For In2Se3 (R-3c), we look for the biaxial strain in the (0001) plane that gives a mean nearest-neighbour distance of 2.725 Å (within 0.002 Å). Calculations with r2SCAN in VASP 6.6.1 will tell us. The available settings are -1.6, -0.8, 0, +0.8 and +1.6 %. No values in between can be computed here.

Run one, at 0 %, gives 2.702 Å. We are too low at the moment. Recall that stretching a crystal usually moves its atoms apart. This points us to +1.6 %, which gives 2.724 Å. That is within the tolerance, so the search ends.